The formation energy is to be -2.10 eV/atom, within 0.09 eV/atom, for one of 12 crystals of space group P6_3mc. Candidates are calculated singly with PBE+U, using VASP 6.6.1. The following table lists the volume per atom for each candidate, taken from earlier calculations.

| candidate | volume per atom (Å³) |
|---|---|
| Ba3Fe2TeO9 | 14.1 |
| KV3F10 | 16.6 |
| NbCr3Cu2O8 | 11.1 |
| Li2V3TeO8 | 11.2 |
| RbCrS2O6 | 16.2 |
| LiEuPb | 28.9 |
| Na3Li3NiO4 | 11.9 |
| NaMg4VO7 | 12.2 |
| RbMnSe2O6 | 17.4 |
| CsFeTe2O6 | 19.2 |
| Eu3Ho5MnGa3 | 27.5 |
| ScMn3ZnO8 | 11.1 |

Earlier results for crystals of space group P6_3mc show that those with a larger volume per atom mostly have a higher formation energy. This guides the choice.

Starting with Na3Li3NiO4, the calculated formation energy is -1.61 eV/atom. The result is too high, so a crystal with a smaller volume per atom comes next: NbCr3Cu2O8, with a volume per atom of 11.1 Å³. It gives -2.09 eV/atom. We have found the crystal matching -2.10 eV/atom, after two runs.